Sought: the biaxial strain in the (0001) plane that gives Li2TaNbO6 (R-3) a density of 6.018 g/cm³, within 0.010 g/cm³. All runs were made with PBEsol in VASP. No settings other than -1, 0, +1 and +2 % were considered in the calculations.

A first run is made at +2 %. It gives 5.875 g/cm³. The next run used +1 %, which gave 5.949 g/cm³. This setting was chosen on the side indicated by physics, since stretching a crystal usually lowers its density and the preceding value was too low.

The target is estimated at about +0.1 % by a straight line through the two latest runs. The nearest setting that can be used is 0 %, and it gives 6.025 g/cm³. The deviation from the target is within the tolerance. The search was therefore closed.

For reference, all runs are collected below in the order in which they were performed.

\begin{tabular}{lr}
\hline
strain (\%) & density (g/cm³) \\
\hline
2 & 5.875 \\
1 & 5.949 \\
0 & 6.025 \\
\hline
\end{tabular}